The question is which of 12 crystals of three elements has a band gap of 1.55 eV, within 0.10 eV. The band gap is calculated for one candidate at a time with PBE+D3(BJ) in GPAW. The crystal structures were relaxed beforehand with PBE.

The mean atomic mass is already known for every candidate and is listed below.

| candidate | structure | mean atomic mass (u) |
|---|---|---|
| CsHg4As3 | P4/mmm | 145.0 |
| Si2GeO6 | C222 | 25.0 |
| Al2AsP | R3m | 40.0 |
| AlGa2P3 | P3m1 | 43.2 |
| Cu2SnO3 | Cc | 49.0 |
| KNa2Te3 | P-62m | 78.0 |
| KLaBr4 | R-3m | 82.9 |
| Si5GeP8 | Pm | 32.9 |
| Ga3In2P5 | Imm2 | 59.4 |
| GaIn2Bi3 | P3m1 | 154.4 |
| AlIn3As4 | Amm2 | 83.9 |
| ZnBe3O4 | Amm2 | 19.6 |

The choice of candidates is guided by earlier results for crystals of three elements, in which a higher mean atomic mass has mostly gone together with a smaller band gap.

The first candidate is ZnBe3O4, and its band gap comes out at 3.54 eV.

That is too high, so the next candidate should have a mean atomic mass that is higher: KNa2Te3, with 78.0 u. It gives 0.00 eV.

The last two results, joined by a straight line, suggest a mean atomic mass of about 52.4 u. That makes Cu2SnO3 the next choice, with 49.0 u, and it returns 0.22 eV.

The value falls short, so the next choice is Si2GeO6, whose mean atomic mass of 25.0 u is lower. Its result is 4.51 eV.

The result is too high, so a crystal whose mean atomic mass is higher comes next. That is AlGa2P3 (43.2 u), which gives 1.49 eV.

That matches the target of 1.55 eV, and the search ends after five runs.